We search 9 crystals that contain rubidium for a density of 6.574 g/cm³, allowing a tolerance of 0.100 g/cm³. Each candidate is treated individually with SIESTA at the PBE level. The following table gives the known mean atomic mass for all candidates.

| candidate | structure | mean atomic mass (u) |
|---|---|---|
| RbK3H4 | Pm-3m | 25.85 |
| Rb2PdCl4 | P4/mmm | 59.88 |
| RbScF4 | P4/mbm | 34.40 |
| Rb3Au3Sb2 | R-3m | 136.35 |
| RbCd4P3 | R-3m | 78.50 |
| RbCaInP2 | P-4m2 | 60.46 |
| RbLiTa2O6 | P4/mmm | 55.03 |
| RbScTi2O6 | I-42m | 32.22 |
| RbTlF4 | P4/mbm | 60.97 |

Within crystals that contain rubidium, a higher mean atomic mass has mostly been found together with a higher density in previous results, and this observation informs which candidate is examined next.

Calculation of the density of RbCd4P3, the first candidate, gives 5.013 g/cm³. This result is too low, so a crystal with a higher mean atomic mass is chosen next: Rb3Au3Sb2, with a mean atomic mass of 136.35 u. It gives 6.619 g/cm³. This identifies the crystal sought, and no further candidates need to be examined.